Among 11 single layers, a crystal with an in-plane Young's modulus of 74 N/m, within 3 N/m, is sought. Each candidate is calculated in turn with PET-OMAD-S using UPET 0.3.1.

The table lists the mean nearest-neighbour distance of the candidates, as obtained in earlier calculations.

```
candidate      mean nearest-neighbour distance (Å)
GaTlSeS                                     2.5279
PbPTe3                                      2.5987
WTeS                                        2.5155
Ga3In3Te3SeS2                               2.5751
GaTe                                        2.5474
Al2SeS                                      2.3833
GeBi2Te2Se2                                 2.9107
NbWS4                                       2.4142
Si7C                                        2.0117
CaI2                                        3.1056
Sn2SeS                                      2.6262
```

Among single layers, those with a larger mean nearest-neighbour distance have mostly had a lower in-plane Young's modulus in earlier results, and the search uses this as a guide.

The calculation for GaTlSeS, chosen first, gives an in-plane Young's modulus of 53 N/m.

Too low. Moving to a smaller mean nearest-neighbour distance, the next candidate is Al2SeS (2.3833 Å), with a result of 73 N/m.

The search ends here, since this crystal meets the target within the tolerance.